### AlN (zinc blende): setting the lattice parameter a by changing the share of Al replaced by Ga

At which share of Al replaced by Ga does the lattice parameter a of AlN (zinc blende) reach 4.4357 Å, within 0.0070 Å? Calculations with PBE in the unnamed code answer this. Only the values 0, 25, 50, 75 and 100 % can be sampled in the calculations.

We start at 75 %. The result is 4.5115 Å. Too high so far. To find the direction, a second run is made at 50 %, giving 4.4748 Å. From a straight line through the last two points, the target lies at about 23 %. The run at 25 % gives 4.4387 Å. The result is within the tolerance, so the search stops. In total we made three runs.